This search looks for the biaxial strain in the (001) plane that brings the strain normal to the plane of Cs2Sn2I3Br3 (Pmmm) to −0.23 %, to within 0.04 %, using PBE in VASP. Runs are available at -1.5, -0.75, +0.75 and +1.5 % and at no other settings.

A first calculation at −1.5 % yields 0.46 %. So far the result is too high. Physics offers a guide here: a crystal that is stretched in a plane usually gets thinner across it. Following that hint, the next run uses +0.75 % and yields −0.22 %. The result sits close enough to the target to count as a hit, and the search finishes after two runs.